**Looking through crystals of space group Imm2 that contain aluminium for a set value of Young's modulus**

Which of these 10 crystals of space group Imm2 that contain aluminium reaches a Young's modulus of 117 GPa, within 3 GPa? We find out by running PET-OMat-S in UPET 0.3.1 on one candidate after another.

We start from known values. Earlier calculations give the following volumes per atom:

| candidate | volume per atom (Å³) |
|---|---|
| Al3PN2 | 13.3 |
| TbYAl8 | 19.1 |
| AlGa2P2N | 17.1 |
| AlGa2As2N | 18.7 |
| Al3SbAs2 | 25.6 |
| Al2InSb2As | 29.8 |
| AlIn4B3Sb4As4 | 25.1 |
| Al3SbAsP | 24.6 |
| Al2GaAsP2 | 21.7 |
| Al6CoNiRu | 15.8 |

Earlier results give a guide for crystals of space group Imm2 that contain aluminium: when the volume per atom is larger, the Young's modulus is mostly lower.

Our first calculation, for AlGa2P2N, gives 150 GPa.

That is too high, so next we take a crystal with a larger volume per atom: Al2GaAsP2, whose volume per atom is 21.7 Å³. It gives 112 GPa.

Below the target, so we choose TbYAl8, whose volume per atom of 19.1 Å³ is smaller, and obtain 117 GPa.

This is the crystal we were looking for, found after three runs.